**Finding a crystal with a given maximum zone-centre phonon frequency without LO shift among crystals of space group P4mm that contain carbon**

The goal is a maximum zone-centre phonon frequency without LO shift of 1182.90 cm⁻¹, within 10.00 cm⁻¹, among 11 crystals of space group P4mm that contain carbon. Each candidate is calculated in turn, using PET-MAD-S 1.6 in UPET. The table below lists the mean nearest-neighbour distance for each candidate, as known from earlier calculations.

| candidate | mean nearest-neighbour distance (Å) |
|---|---|
| NaSr2CBr | 2.7312 |
| BaPd2TeC | 2.5414 |
| Na2Mg2CS | 2.4623 |
| Zr3Nb3C2N4 | 2.2254 |
| Nb2Si2CN | 2.0306 |
| Li2Mg2CS | 2.1898 |
| BaPd2CS | 2.4441 |
| Zr2Nb2CN | 2.2039 |
| LaB5C | 1.8337 |
| Mg2Ag2CS | 2.2625 |
| Sc2Cu3Ru3C2 | 2.1288 |

For crystals of space group P4mm that contain carbon, earlier results mostly pair a larger mean nearest-neighbour distance with a lower maximum zone-centre phonon frequency without LO shift. Candidates are picked with this in mind.

The first candidate is NaSr2CBr, with a maximum zone-centre phonon frequency without LO shift of 337.40 cm⁻¹. Since the result falls short, the next pick has a smaller mean nearest-neighbour distance: Nb2Si2CN at 2.0306 Å, yielding 672.53 cm⁻¹. The value lies below the target. Next is LaB5C, whose mean nearest-neighbour distance of 1.8337 Å is smaller, and it gives 1183.46 cm⁻¹. This crystal is the one sought, so the search ends after three runs.